To determine the pressure that gives Sn (I4_1/amd) a basal-plane Drude plasma energy of 9.676 eV (within 0.010 eV), I performed calculations with PBEsol in the unnamed plane-wave code. The available data are limited to the settings 0, 1, 2 and 3 GPa.

A first calculation at 0 GPa yields 9.463 eV. I began at one end of the range of settings, and the result there was too low. All remaining candidates lie on the opposite side, so the second run uses 1 GPa. It gives 9.538 eV. The straight line through the previous two results meets the target near 2.8 GPa. I chose 3 GPa as the closest setting and obtained 9.672 eV. With this result inside the tolerance, no further runs are needed. The search took three runs.